To determine at which strain along [001] under uniaxial stress the Fermi velocity of SnSb (rock salt) comes to 13.997 ×10⁵ m/s (within 0.009 ×10⁵ m/s), we performed a series of SCAN calculations with VASP. Runs can be carried out only at -1, -0.5, 0, +0.5 and +1 %, with no intermediate settings.

We began at +0.5 %, which yields 14.086 ×10⁵ m/s. This is too high, and since a single run does not show which direction to take, a second run was made at 0 %, giving 14.157 ×10⁵ m/s. From a straight line through the last two points, the target should lie at roughly +1.13 %. The run at +1 %, the nearest setting available, yields 14.000 ×10⁵ m/s. With this result inside the tolerance, the search stops, having taken three runs in total.

All runs described above are summarised below, listed in the sequence in which they were performed.

| strain (%) | mean Fermi velocity (×10⁵ m/s) |
|---|---|
| 0.5 | 14.086 |
| 0 | 14.157 |
| 1 | 14.000 |